In this example we search 11 indium-doped crystals for a substitution energy of 5.46 eV, allowing 0.20 eV, and we calculate the substitution energy of one candidate at a time with MACE-MPA-0 in MACE.

Before starting, we list the distance to the site's neighbours of each candidate, which is known from earlier calculations.

| candidate | crystal structure | defect | mean distance to neighbours (Å) |
|---|---|---|---|
| ZnHgS2 | P3m1 | In-doped, cell of 36 atoms | 2.5375 |
| MgZnO2 | R-3m | In-doped, +1% biaxial strain in the (0001) plane, cell of 28 atoms | 2.2100 |
| TiN | rock salt | In-doped, cell of 32 atoms | 2.1996 |
| Si7Ge5 | Cm | In-doped, cell of 24 atoms | 2.5429 |
| Si7C | Pmm2 | In-doped, cell of 32 atoms | 2.6021 |
| Si5GeN8 | Pm | In-doped, cell of 28 atoms | 2.0446 |
| SnGeSiC | P6_3mc | In-doped, cell of 32 atoms | 2.6144 |
| Zr10Sn7 | P-31m | In-doped, cell of 34 atoms | 2.8437 |
| LiCdC12 | P6/mmm | In-doped, cell of 56 atoms | 3.6683 |
| Mg2TiGeO6 | R3 | In-doped, cell of 40 atoms | 2.1706 |
| Cd6Se5S | R3 | In-doped, cell of 24 atoms | 2.6592 |

Among indium-doped crystals, a larger distance to the site's neighbours has mostly gone together with a lower substitution energy in earlier results. We use this trend to decide which candidate to try next. We start with In-doped Zr10Sn7, whose substitution energy comes out as 0.70 eV. Since the value is too low, the search turns to a smaller distance to the site's neighbours, choosing In-doped Si5GeN8 (2.0446 Å). It gives 5.55 eV. That falls within the tolerance, so the search ends here with this crystal after two runs.